Screening crystals that contain indium by formation energy

Among 9 crystals that contain indium, the aim was a formation energy of -0.5412 eV/atom to within 0.1000 eV/atom. Each candidate was calculated in turn with MACE-MPA-0+D3(BJ) in MACE. Each candidate's mean atomic mass, known beforehand, is listed here.

```
candidate,mean atomic mass (u)
KYTaInO6 (P4mm),51.98
GaInSe2 (P-6m2),85.62
Sc2GaInO6 (P-6m2),37.04
Ga2In4Sb3P3 (Cm),88.08
In2Se3 (P6_1),93.31
AlInCu2O4 (P2/m),41.61
Y7ScIn4N12 (I4/mmm),53.94
ZnAlInO4 (R3m),38.74
In4CdAs4Se (R3m),95.03
```

Earlier results for crystals that contain indium showed that those with a higher mean atomic mass mostly had a higher formation energy, and this guided the choice. First, Ga2In4Sb3P3 was calculated and gave -0.1255 eV/atom. To bring the value down, we picked GaInSe2, with a lower mean atomic mass of 85.62 u, and obtained -0.5369 eV/atom. This was the crystal the search had been looking for, found after two runs.